At which pressure does the isotopically pure lattice thermal conductivity at 300 K of MoN2 (P6_3/mmc) reach 187.8 W/(m K), within 4.0 W/(m K)? This is answered with r2SCAN calculations in VASP. Runs are available only at 0, 5, 10, 15 and 20 GPa.

The search begins at 20 GPa, with a result of 249.3 W/(m K).

Run one sat at the edge of the available settings and came out too high. With one side left to search, 15 GPa is next. Result: 230.9 W/(m K).

A straight line through the last two runs reaches the target at about 3.3 GPa. The nearest available setting, 5 GPa, gives 189.0 W/(m K).

The target is 187.8 W/(m K), and this result is within tolerance. The search ends after three runs.